The aim is to identify, among 10 films with (110) faces, a crystal with an electron affinity within 0.090 eV of 2.987 eV. The electron affinity is obtained with PBE+D3 in SIESTA 5.4.2 for a single candidate at a time. The crystal structures had previously been relaxed with PBEsol, and these calculations were made on the relaxed structures. The band gap of each candidate, known from earlier calculations, is listed in the table below.

```json
[
  {"candidate": "Cs2InAgF6(110)", "crystal structure": "Fm-3m", "film": "6.4 Å", "band gap (eV)": 2.708},
  {"candidate": "Ag3IBr2(110)", "crystal structure": "I4/mmm", "film": "8.7 Å", "band gap (eV)": 1.237},
  {"candidate": "ZnSnSb2(110)", "crystal structure": "I-42d", "film": "4.4 Å", "band gap (eV)": 0.582},
  {"candidate": "AlAs(110)", "crystal structure": "zinc blende", "film": "10.0 Å", "band gap (eV)": 0.768},
  {"candidate": "LuPO4(110)", "crystal structure": "I4_1/amd", "film": "4.8 Å", "band gap (eV)": 4.357},
  {"candidate": "SiO2(110)", "crystal structure": "rutile", "film": "8.9 Å", "band gap (eV)": 3.359},
  {"candidate": "MgO(110)", "crystal structure": "rock salt", "film": "11.9 Å", "band gap (eV)": 2.187},
  {"candidate": "NaAgO(110)", "crystal structure": "I4/mmm", "film": "13.2 Å", "band gap (eV)": 1.509},
  {"candidate": "MgZnO2(110)", "crystal structure": "P4/mmm", "film": "8.5 Å", "band gap (eV)": 1.529},
  {"candidate": "CsSrCl3(110)", "crystal structure": "Cmcm", "film": "16.5 Å", "band gap (eV)": 5.033}
]
```

Among films with (110) faces, a larger band gap has generally gone together with a smaller electron affinity in earlier results, and the search makes use of this.

The search begins with MgO(110). Its electron affinity is calculated to be 2.159 eV. As the result falls short of the target, the next candidate should have a smaller band gap. AlAs(110), with 0.768 eV, gives 4.463 eV. The last two results, joined by a straight line, suggest a band gap of about 1.677 eV. Among the candidates not yet calculated, MgZnO2(110) (1.529 eV) is closest. It gives 2.952 eV. The calculation for MgZnO2(110) gives 2.952 eV, which satisfies the target of 2.987 eV. In all, three runs were made.